This study seeks the biaxial strain in the (001) plane that brings the volume per atom of SiGe2Sn (C2/m) to 26.4 Å³, within 0.1 Å³, by means of PBE calculations with VASP 6.6.1. The available runs are restricted to settings of -2, -1, 0, +1 and +2 %.

We begin at 0 %, which gives 25.7 Å³.

The value obtained so far is too low. Since stretching a crystal usually gives it more volume, the next run used +1 %, which gave 26.1 Å³.

A linear estimate from the last two runs gives about +1.7 %. The nearest setting that can be used is +2 %, yielding 26.4 Å³.

This falls within the tolerance, and the search is accordingly concluded.